The goal is a formation energy of −1.394 eV/atom, with a tolerance of 0.020 eV/atom. We go through 10 crystals that contain platinum one at a time and calculate the formation energy with PBE in SIESTA. The table below collects the mean nearest-neighbour distance of the candidates from earlier calculations.

| candidate | mean nearest-neighbour distance (Å) |
|---|---|
| Ti3PtGe4 (Pm) | 2.64 |
| PdPt3Bi7Sb (R3) | 2.80 |
| FePtIr6 (P4/mmm) | 2.70 |
| Al3Pt (P2/m) | 2.59 |
| Co6PdPtSi8 (R3) | 2.37 |
| CrPtO2 (C2/m) | 1.99 |
| FeNiPtIr (P2/m) | 2.64 |
| AlCuAgPt (F-43m) | 2.70 |
| NiPd2PtGe4 (Pm) | 2.49 |
| PtIrWMo (Pmm2) | 2.75 |

The search draws on earlier results for crystals that contain platinum, which show that a larger mean nearest-neighbour distance mostly comes with a higher formation energy.

1. A calculation on Co6PdPtSi8 opens the search and returns −0.488 eV/atom.
2. Since the value is too high, the next choice is CrPtO2, with a smaller mean nearest-neighbour distance of 1.99 Å. The calculation returns −1.385 eV/atom.

The calculation for CrPtO2 returns −1.385 eV/atom, close enough to −1.394 eV/atom. The search takes two runs.